This search covers 11 crystals that contain phosphorus. It looks for a longitudinal speed of sound of 4.57 km/s, within 0.06 km/s. Each run is a PBEsol calculation in the unnamed plane-wave code for a single candidate.

Known values of the volume per atom from earlier calculations are listed for all candidates.

<table>
<tr><th>candidate</th><th>structure</th><th>volume per atom (Å³)</th></tr>
<tr><td>Ga7Sb2As2P3</td><td>R3m</td><td>23.133</td></tr>
<tr><td>Al3In2AsP4</td><td>R3m</td><td>22.814</td></tr>
<tr><td>Al4SbAsP2</td><td>Cm</td><td>22.983</td></tr>
<tr><td>GaP</td><td>WC type</td><td>17.052</td></tr>
<tr><td>In6As5P</td><td>P3m1</td><td>27.729</td></tr>
<tr><td>AlGa3As2P2</td><td>Pm</td><td>21.416</td></tr>
<tr><td>Nb2P3</td><td>P-6m2</td><td>16.386</td></tr>
<tr><td>AlInP2</td><td>P-6m2</td><td>22.099</td></tr>
<tr><td>Hf4BiAsP2</td><td>P-6m2</td><td>19.478</td></tr>
<tr><td>Ga5AsP4</td><td>Imm2</td><td>20.587</td></tr>
<tr><td>Al3In3Sb2As3P</td><td>P31m</td><td>26.909</td></tr>
</table>

For crystals that contain phosphorus, earlier results link the volume per atom to the longitudinal speed of sound. A larger volume per atom mostly means a lower longitudinal speed of sound. Candidates are chosen accordingly.

AlInP2 is calculated first. It gives 4.99 km/s. The last result is too high. A crystal with a larger volume per atom is next. This is Ga7Sb2As2P3, with a volume per atom of 23.133 Å³. It gives 4.94 km/s. The value lies above the target. So the next candidate should have a larger volume per atom. Al3In3Sb2As3P is chosen, at 26.909 Å³. Its result is 4.54 km/s. The tolerance is met. This crystal is the result of the search.